### Finding the biaxial strain in the (10-10) plane at which Ti2AlN (P6_3/mmc) reaches a target strain normal to the plane

Finding the biaxial strain in the (10-10) plane at which the strain normal to the plane of Ti2AlN (P6_3/mmc) is 0.253 %, within 0.050 %, took several PBEsol calculations in the unnamed code, which I describe below. I should add that I can only run the calculations at -1, -0.5, +0.5 and +1 % and at nothing in between.

The first setting was -1 %, with a result of 0.529 %.
The value so far was too high, and since a crystal that is stretched in a plane usually gets thinner across it, the next setting had to lie on the side that corrects this. I chose -0.5 %, which gave 0.260 %.
Since this lies within the tolerance, the search was complete after two runs.